## Lattice parameter a of TaPb2BiO6 (P4/mmm) as a function of pressure

The aim is to find the pressure at which TaPb2BiO6 (P4/mmm) has a lattice parameter a of 4.2811 Å to within 0.0070 Å. Each run is a PBE calculation in SIESTA 5.4.2. The accessible settings are limited to 0, 3, 6 and 9 GPa.

A first calculation at 0 GPa returns 4.2985 Å.

The search moves to 6 GPa, because the value is too high and pressure usually shortens the lattice parameters. The result there is 4.2337 Å.

By a linear estimate, the target lies at about 1.6 GPa. The next run uses 3 GPa, the nearest available, and gives 4.2651 Å.

No available setting reaches the target of 4.2811 Å within the tolerance. The target lies between the results at the neighbouring settings 0 GPa and 3 GPa, but neither is close enough. The closest is 3 GPa, with 4.2651 Å. A straight line between the two results reaches 4.2811 Å at about 1.6 GPa.